Using GFN1-xTB in tblite, the strain along [100] under uniaxial stress is varied until the transverse strain of Ti4CN (I-4m2) lies within 0.1 % of 0.3 %. Only the settings -2, -1, +1 and +2 % were available for the runs.

The first run, at +1 %, gives −0.4 %.
So far the result is too low, and because a crystal that is stretched in one direction usually shrinks across it, the search moves to −1 %. There the calculation gives 0.4 %.
Here the target of 0.3 % is met within the tolerance, after two runs in total.
Between the runs, an interpolation places the setting for exactly 0.3 % near −0.75 %.